# Finding the biaxial strain in its plane that gives AlPN2 (single layer) a chosen ionisation energy

To find the biaxial strain in its plane for which the ionisation energy of AlPN2 (single layer) is 5.85 eV (within 0.02 eV), I ran a series of PBE calculations in GPAW 26.7.0. Only -0.8, 0, +0.8 and +1.6 % can be used as settings.

A first run at 0 % results in 5.98 eV. This is above the target, and a single run does not show which way to go, so I made a second run at +1.6 %. It gives 5.82 eV. Since the results at 0 % and +1.6 % bracket the target, the next run was at +0.8 %, between the two. It yields 5.91 eV. The search ends without a setting inside the tolerance. Settings +0.8 % and +1.6 % are neighbours and bracket the target of 5.85 eV, yet both miss it. I report +1.6 % as the closest, giving 5.82 eV, and a linear interpolation between +0.8 % and +1.6 % places the target at roughly +1.33 %.